Which share of Sb replaced by Sc gives BiSb3Te4Se2 (Pm) a formation energy of -0.762 eV/atom, within 0.040 eV/atom? Runs with PBE in CP2K 2026.2 settle this. We may carry out runs at 0, 33.3, 66.7 and 100 % and at no intermediate or additional settings.

We start at 33.3 % and obtain -0.492 eV/atom. Since the result exceeds the target and one run gives no direction, we next try 0 % and obtain -0.187 eV/atom. A straight line through the last two runs reaches the target at about 63 %. The nearest available setting is 66.7 %, which gives -0.748 eV/atom. That lies within the tolerance, and the search is complete after three runs.